We search among 14 crystals of space group R3m for one with a volume per atom of 32.77 Å³. A difference of 0.90 Å³ is allowed. Each candidate is calculated in turn with revPBE+D3(BJ) in CP2K 2026.2. For each candidate we already know the mean atomic mass:

| candidate | mean atomic mass (u) |
|---|---|
| CdHgSeS | 106.0 |
| Al2AsP | 40.0 |
| Hg3Pb5Se4S4 | 130.1 |
| LiGaS2 | 35.2 |
| Al2PN | 24.7 |
| SnPbBiP | 141.5 |
| Rb4ZnAsP | 73.3 |
| Al2SbP | 51.7 |
| AlGa6P7 | 47.3 |
| Cd2TeSe | 107.8 |
| MgZn4O5 | 36.6 |
| K4ZnAsP | 46.8 |
| SnPbAsP | 108.0 |
| In2CS | 68.4 |

We choose the next candidate with a rule from earlier results. For crystals of space group R3m, the volume per atom is mostly larger when the mean atomic mass is higher.

The search begins with Cd2TeSe, which gives 31.20 Å³.

Too low. We need a higher mean atomic mass, so we take Hg3Pb5Se4S4 (130.1 u). It gives 33.31 Å³.

This crystal meets the target of 32.77 Å³. The search ends after two runs.